**Finding the biaxial strain in the (0001) plane that gives Cd2TeSe (R3m) the wanted mean nearest-neighbour distance**

This entry tracks the search for the biaxial strain in the (0001) plane that brings the mean nearest-neighbour distance of Cd2TeSe (R3m) to 2.7212 Å, within 0.0020 Å, using PBE+D3(BJ) calculations in CP2K 2026.2. The available runs cover -2, -1, 0, +1 and +2 %, and nothing in between or beyond.

Starting at 0 %, we get 2.7041 Å. So far the result is too low. We know that stretching a crystal usually moves its atoms apart, so the search moves to +2 %. That run gives 2.7206 Å. That result is within the tolerance, which ends the search.